**Which of the crystals that contain titanium has the wanted volume per atom**

We are looking for a volume per atom of 17.5 Å³, within 0.5 Å³, among 12 crystals that contain titanium. The volume per atom is calculated for one crystal at a time, with r2SCAN in GPAW. For every candidate the mean atomic mass is already known. Here it is:

| candidate | mean atomic mass (u) |
|---|---|
| TiTa4Ru5 (P4/mmm) | 127.70 |
| TiPt6Si2 (P-6) | 141.61 |
| HfTiSe4 (Imma) | 90.37 |
| Zr3Ti2Si3 (P6_3/mcm) | 56.71 |
| TiMoCN (R3m) | 42.46 |
| TiW (R3) | 115.85 |
| HfTiSn2S8 (C2/m) | 60.02 |
| Ti4Pb2ClO9F (Cm) | 47.31 |
| TiCoSb (half-Heusler) | 76.19 |
| ZrTiO4 (P2_1) | 33.85 |
| TiAl6Mo (C2/m) | 38.21 |
| TiSi2C3 (P6_3mc) | 23.34 |

Among crystals that contain titanium, a higher mean atomic mass has mostly gone with a larger volume per atom in earlier results, which tells us where to look.

Our first calculation is for ZrTiO4, and it gives a volume per atom of 10.7 Å³. This is too low, so a crystal with a higher mean atomic mass is chosen next: HfTiSe4, with a mean atomic mass of 90.37 u. It gives 24.3 Å³. Using a linear estimate through the last two points, we aim for a mean atomic mass of about 62.11 u. That leads us to HfTiSn2S8, with 60.02 u, and the result is 22.7 Å³. Too high a result points to a lower mean atomic mass, and TiAl6Mo, at 38.21 u, is calculated next, yielding 15.2 Å³. From the last two results, a straight line points to a mean atomic mass of about 44.90 u. Among those left, Ti4Pb2ClO9F is closest with 47.31 u. The calculation gives 13.6 Å³. This time the rule of thumb failed: Ti4Pb2ClO9F took us further from the target. The mean atomic mass alone does not decide the outcome. Since the result is too low, Zr3Ti2Si3 comes next. Its mean atomic mass of 56.71 u is higher. The calculation gives 17.5 Å³. That matches the target of 17.5 Å³, so the search ends with this crystal.